The biaxial strain in the (001) plane at which AsSI (Pnma) attains a given in-plane stress

The question is at which biaxial strain in the (001) plane the in-plane stress of AsSI (Pnma) reaches -1.2 GPa, within 0.1 GPa. Calculations with PET-OMat-S+D3(BJ) in UPET answer it. Calculations are available only at -2, -1, +1 and +2 %.

Starting at -1 %, the result is -0.6 GPa. Since more stretching needs more tensile stress and the present value is too high, -2 % is the natural next setting. It yields -1.2 GPa. This is close enough to the target, and two runs suffice.